# Searching over the share of Al replaced by In for a target longitudinal speed of sound in AlFeCo2 (Heusler)

At what share of Al replaced by In does the longitudinal speed of sound of AlFeCo2 (Heusler) reach 6.55 km/s, to within 0.10 km/s? We answer this with calculations using PBEsol in the unnamed code. The runs are restricted to 0, 33.3, 66.7 and 100 %, and no other settings can be used.

At 33.3 %, the first calculation gives 6.33 km/s. The result is below the target. To find which way to go, we make a second run at 0 %, which gives 6.89 km/s. The search ends without a match. Settings 0 % and 33.3 % are neighbours and their results lie on either side of 6.55 km/s, but both miss the tolerance. Of the two, 33.3 % comes closest with 6.33 km/s. Joining the two results with a straight line gives an estimate of about 20 % for the target.